### HfNiSi (half-Heusler): volume per atom against strain along [001] under uniaxial stress

HfNiSi (half-Heusler): which strain along [001] under uniaxial stress gives a volume per atom of 15.942 Å³, to within 0.009 Å³? Calculations with optB86b-vdW in VASP should answer this. We are restricted to 0, +0.75, +1.5 and +2.25 %. Any other setting cannot be run.

At 0 % the result is 15.885 Å³. The result is too low, and stretching a crystal usually gives it more volume. Moved to +1.5 % accordingly, which gives 15.998 Å³. The last two runs, joined by a straight line, meet the target at roughly +0.76 %. Using +0.75 %, the nearest available, gives 15.942 Å³. Inside the tolerance, so search finished. Total: three runs.